Problem: which of 15 crystals that contain tantalum has a density of 8.9 g/cm³, to within 0.3 g/cm³? We calculate the density with optB88-vdW in CP2K 2026.2, one candidate at a time. The table lists the mean atomic mass of the candidates, which is known in advance.

```
candidate   structure  mean atomic mass (u)
Ta2MoO8          Cmm2                    53
TaAsO          P2_1/c                    91
TiTaC2           R-3m                    63
TaGe2          P6_222                   109
Ca2TaBiO6        I4/m                    57
NaLiTaNbS6         R3                    50
TaPtSe4          P2/m                   115
TaAl3          I4/mmm                    65
TaGa3          I4/mmm                    98
TaNbTe2S2        P3m1                    99
TaMoS4          P-3m1                    68
Ta3Nb2Si4C       Imm2                    85
Ti3TaGe2         I4mm                    78
TaN         NiAs type                    97
TaC           WC type                    96
```

Previous results for crystals that contain tantalum indicate that the density is mostly higher when the mean atomic mass is higher. That helps us choose among the candidates.

The first calculation, for TaC, gives 13.8 g/cm³.

The value exceeds the target, so Ca2TaBiO6, with a lower mean atomic mass of 57 u, comes next and gives 6.6 g/cm³.

Drawing a straight line through the last two results, we expect the target at a mean atomic mass of roughly 69 u. We take TaMoS4 (68 u) and obtain 5.9 g/cm³.

Against the expected trend, TaMoS4 takes us further from the target. The mean atomic mass alone does not decide the outcome, and we go on. As the value falls short of the target, the next candidate is chosen with a higher mean atomic mass. This is TaAsO (91 u), which yields 9.6 g/cm³.

Fitting a straight line to the last two results points to a mean atomic mass of about 87 u. The nearest candidate left is Ta3Nb2Si4C with 85 u, and we find 8.9 g/cm³.

This crystal matches the target of 8.9 g/cm³, and the search ends after five runs.